At which biaxial strain in the (110) plane does the strain normal to the plane of Sr2VO4 (I4/mmm) come to -0.78 %, within 0.09 %? We answered this with r2SCAN calculations in VASP 6.6.1. Only -1.5, -0.75, +0.75 and +1.5 % are available as settings for the runs.

The first run, at +1.5 %, gives -0.93 %. The current result is too low. Because a crystal that is stretched in a plane usually gets thinner across it, the search moved to -0.75 %, which gave 0.49 %. Between -0.75 % and +1.5 % the result crosses the target, so the next setting is +0.75 %. It gives -0.49 %. Neither +0.75 % nor +1.5 % gives a result within the tolerance, although the two settings are neighbours and the target of -0.78 % lies between their results. The best result is -0.93 %, for +1.5 %. A straight line through both results reaches the target at roughly +1.24 %.